Target: a density of 5.286 g/cm³ for ZnSe (zinc blende), give or take 0.004 g/cm³. The setting to find is the biaxial strain in the (001) plane. Calculations are done with PBEsol in Quantum ESPRESSO 7.5. The available settings are 0, +0.75, +1.5 and +2.25 %. There are no runs at any other setting.

The first run is at 0 % and gives 5.373 g/cm³. Current value: too high. The physics says that stretching a crystal usually lowers its density, so the next setting is +0.75 %, and it yields 5.342 g/cm³. Draw a straight line through the last two points: it hits the target near +2.10 %. We take +2.25 %, the closest setting, and get 5.285 g/cm³. That is close enough to 5.286 g/cm³, within the tolerance, so the search ends after three runs.